Runs with PBE in VASP 6.6.1 are used to find the pressure at which GaAlAs2 (P3m1) has a change in volume per atom of -1.55 %, to within 0.10 %. Calculations are available only at the following settings: 0.5, 1, 1.5 and 2 GPa.

The first setting tried is 1.5 GPa, and the value there is -2.21 %. This is too low, and one run does not show which way to move, so a second run is made at 0.5 GPa. It gives -0.77 %. A linear estimate from the last two runs puts the target at about 1.04 GPa. The closest setting available is 1 GPa, and it gives -1.50 %. As this falls within the tolerance, the search is complete.